Controlling the minimum direct gap of Rb2S (antifluorite) with the biaxial strain in the (001) plane

Runs with PBEsol in SIESTA were used to locate the biaxial strain in the (001) plane at which the minimum direct gap of Rb2S (antifluorite) equals 2.62 eV to within 0.01 eV. The set of possible settings is fixed: -3, -2, -1 and 0 %.

The first run, at 0 %, gives 2.54 eV.

The opening run was at the limit of the settings and gave too low a value. All other settings are therefore on the same side, and -2 % came next. It returned 2.62 eV. That meets the target within the tolerance, and the search ends there.